My aim in this section is to find the share of Ga replaced by Al at which GaP (wurtzite) attains a static permittivity of 10.5, to within 0.1. The calculations were done with PBE, using VASP. The available data are limited to the settings 33.3, 66.7, 83.3 and 100 %.

A first calculation at 83.3 % yields 10.8. As the value is too high and its dependence on the setting is not yet known, I made a second run at 100 %. It gives 10.5. That is close enough to 10.5, and the search is complete.